Solution: picking one of the crystals of four elements with a set effective electron mass

The task is to find, among 14 crystals of four elements, one with an effective electron mass of 0.47 mₑ within 0.02 mₑ. Each candidate is calculated in turn with PBE in Quantum ESPRESSO.

From earlier calculations, the candidates have the minimum direct gaps shown in the table.

```
candidate    structure  minimum direct gap (eV)
AlIn2As2P        I-4m2                    0.429
Mg2ZnGeO4          R3m                    2.112
YGa6InN8         P-42m                    1.288
CsInTeSe          Fmmm                    1.522
CaYGaO4           I4mm                    4.274
Na2SnPbI6         P4/m                    1.118
Mg5TeSe2S2       I-4m2                    2.033
Al3Ga2As3P2        R3m                    1.023
CuSbSO             R3m                    1.373
Y2GaInN4         I-4m2                    1.540
Sc2AlGaO6           Cm                    3.710
BaZrAl2O6       P4/mmm                    2.131
MgCdPb2O4           Pm                    2.096
MgZn2Hg3S6        P3m1                    0.319
```

Among crystals of four elements, a larger minimum direct gap has mostly gone with a larger effective electron mass in earlier results, so the search uses this as a guide.

1. The search begins with CaYGaO4, which gives 0.63 mₑ.
2. Since the value is too high, the search moves to a smaller minimum direct gap. The choice is Sc2AlGaO6 (3.710 eV), which gives 0.46 mₑ.

Here the crystal meets the target of 0.47 mₑ, and no further candidates need checking.